Here there are 13 crystals that contain scandium, and the goal is the one whose Young's modulus comes to 119 GPa, within 10 GPa. Each candidate is calculated separately with PET-OMAD-S+D3(BJ), using UPET.

From earlier calculations we already know the formation energy of each candidate, which is listed here:

```
candidate           formation energy (eV/atom)
Sc2Ga3InN6 (P-3m1)                     -0.8534
ScAl2GaN4 (P-42m)                      -1.3200
Sc2Al3InN6 (Amm2)                      -1.3234
ScInN2 (P3m1)                          -0.9482
YSc2InN4 (Cmmm)                        -1.5427
Y2ScAlN4 (P2/m)                        -1.7628
ScB7N8 (Cm)                            -1.2135
Sc5In3N8 (P3m1)                        -1.2437
Sc2Al3GaN6 (Cm)                        -1.4337
YSc2AlN4 (Cm)                          -1.8568
ScBi2SbS6 (R3m)                        -0.8384
Sc2AlInN4 (P3m1)                       -1.2573
YScAl2N4 (R-3m)                        -1.6520
```

Among earlier results for crystals that contain scandium, those with a higher formation energy mostly have a lower Young's modulus, so that is what guides the choice here. First up is ScBi2SbS6, which gives 64 GPa. We're below the target, so we pick ScInN2, whose formation energy of -0.9482 eV/atom is lower. That gives 119 GPa. That settles it: this crystal is the one we were looking for.